We ask which of 14 crystals that contain copper has a longitudinal speed of sound of 4.696 km/s, within 0.100 km/s, and calculate the longitudinal speed of sound one candidate at a time with PET-OMAD-S in UPET. The known mean atomic mass of all candidates appears in the table below.

```
candidate   structure  mean atomic mass (u)
CaCu2Si2       I4/mmm                  44.7
HfZnCu2S4         I-4                  62.4
GaCuS2          I-42d                  49.3
CuInS2          P-4m2                  60.6
BaCu2Se2       I4/mmm                  84.5
Al6CuRu2         C2/m                  47.5
Al4CuIr          R-3m                  60.6
ScCu        CsCl type                  54.3
Al2CuAg           R3m                  56.3
CuSbN2          I-42d                  53.3
TiCu2HgTe4      I-42m                 110.7
TiCu           P4/nmm                  55.7
CuBr         wurtzite                  71.7
ZrTiCu2          Amm2                  66.5
```

The search draws on earlier results for crystals that contain copper, in which the longitudinal speed of sound is mostly lower where the mean atomic mass is higher. BaCu2Se2 comes first and gives 3.668 km/s. Too low. The next candidate, ZrTiCu2, has a lower mean atomic mass (66.5 u) and yields 4.674 km/s. With this result the search finds its crystal and stops after two runs.